At which biaxial strain in its plane does the electron affinity of SnSeS (single layer) reach 5.38 eV, within 0.01 eV? We answer this with PBEsol calculations in Quantum ESPRESSO 7.5. We can run the calculations only at 0, +1, +2 and +3 %.

We begin with 0 %, which gives 5.33 eV. We begin at the edge of the range and get a value that is too low. This leaves one direction open, so we continue with +2 % and obtain 5.42 eV.

Fitting a straight line to the last two runs puts the target near +1.1 %. We take +1 %, the closest setting, which yields 5.38 eV. The result falls within the tolerance, and we stop after three runs.